**Finding the biaxial strain in the (001) plane that sets the density of In2BiSb (P4mm)**

We ask at which biaxial strain in the (001) plane the density of In2BiSb (P4mm) reaches 8.067 g/cm³, within 0.005 g/cm³. PBE+D3(BJ) calculations in the unnamed plane-wave code answer this. Calculations are available only at 0, +0.75, +1.5 and +2.25 %.

We start at 0 %. This gives 8.174 g/cm³. The current result is too high. It is known that stretching a crystal usually lowers its density. The search therefore moves to +0.75 %, which gives 8.146 g/cm³. Drawing a straight line through the last two results points to about +2.87 %. At the nearest setting, +2.25 %, the result is 8.068 g/cm³. This value is close enough to 8.067 g/cm³. The search is complete after three runs.